This section describes a search for the biaxial strain in the (001) plane that brings the band gap of SnO2 (rutile) to 0.95 eV, within a tolerance of 0.01 eV. All runs used PBEsol in FLEUR. Runs could be performed only at -1.6, -0.8, 0, +0.8 and +1.6 %.

At 0 %, the first calculation yields 0.88 eV. Because the value is too low and one run gives no direction, we made a second run at -0.8 %. This yields 0.95 eV. That result lies within the tolerance, so the search stops after two runs.